The volume per atom of Zr2HfTaGe4 (Pmmm) as a function of the biaxial strain in the (010) plane

Using GPAW with PBE, we search for the biaxial strain in the (010) plane at which the volume per atom of Zr2HfTaGe4 (Pmmm) equals 18.48 Å³ to within 0.02 Å³. The settings open to us are limited to -1, -0.5, 0, +0.5 and +1 %, so only these can be considered.

We start with 0 % and obtain 18.61 Å³.

The result is too high. Physics helps with the next choice here: stretching a crystal usually gives it more volume. Following this, we move to −0.5 %, which gives 18.49 Å³. Since this falls within the tolerance, the search ends after two runs.